This section searches 11 crystals that contain vanadium for a crystal with a shear modulus of 27.32 GPa, to within 4.00 GPa. Each candidate in turn is calculated in UPET 0.3.1 with PET-MAD-S 1.6. For every candidate the formation energy is already known from earlier calculations. The table below collects these values.

| candidate | formation energy (eV/atom) |
|---|---|
| TiTaVMoSi8 (Pmm2) | −0.33 |
| Nb5VSn2 (P-4m2) | −0.18 |
| TiVSi3Ge (C2) | −0.40 |
| Ti2VCN2 (C2/m) | −1.48 |
| V2Se8I (I422) | −0.50 |
| V4Au5 (I4/mmm) | 0.04 |
| Zr4HfV2N7 (Cm) | −1.69 |
| V2SiAs2S2 (P-6m2) | −0.17 |
| ScVSbP (P6_3mc) | −0.87 |
| VSiGe (I4mm) | −0.18 |
| NbV8MoSi6 (I-42m) | −0.56 |

Earlier results for crystals that contain vanadium show that those with a higher formation energy mostly have a lower shear modulus. This trend guides the choice of candidates.

The search starts with Nb5VSn2. Its shear modulus is 52.76 GPa. This is too high, so a crystal with a higher formation energy comes next: V4Au5, with 0.04 eV/atom. It gives 24.82 GPa. With this result inside the tolerance, the search among the crystals stops here.